Searching crystals that contain cobalt for a wanted mean nearest-neighbour distance

Among 8 crystals that contain cobalt, which one reaches a mean nearest-neighbour distance of 2.58 Å, within 0.01 Å? We calculate the mean nearest-neighbour distance with PW91 in VASP 6.6.1, candidate by candidate.

Each candidate's mean atomic mass is known in advance, as follows:

```
candidate  structure  mean atomic mass (u)
HfCo       CsCl type                 118.7
ZrAl8Co4      I4/mmm                  41.8
TiAlCo2       P4/mmm                  48.2
Co3Pd         P4/mmm                  70.8
TiCo       CsCl type                  53.4
V3Co           Pm-3n                  52.9
CoSi2       fluorite                  38.4
Co2AgRh         P3m1                  82.2
```

Earlier results on crystals that contain cobalt help here. Where the mean atomic mass is higher, the mean nearest-neighbour distance is mostly larger. The next candidate is chosen on this basis.

We calculate ZrAl8Co4 first. Its mean nearest-neighbour distance is 2.53 Å. Below the target, so we move to a higher mean atomic mass. TiCo (53.4 u) yields 2.58 Å. The target is met by TiCo, at 2.58 Å. This took two runs.